Using PBE in VASP 6.6.1, runs on AlInO3 (R3m) are made at several values of biaxial strain in the (10-10) plane until the density comes to 5.65 g/cm³, within 0.01 g/cm³. No settings other than -2.25, -1.5, -0.75 and 0 % could be computed in this series.

Starting at 0 %, the calculation yielded 5.60 g/cm³. The present result is too low, and because stretching a crystal usually lowers its density, the appropriate side of the range is clear. The next run, at -1.5 %, returned 5.69 g/cm³. According to a linear estimate based on the last two runs, the target lies at about -0.83 %. The nearest possible setting is -0.75 %, and it gave 5.65 g/cm³. This result falls within the accepted tolerance around the target of 5.65 g/cm³. No further setting was tested.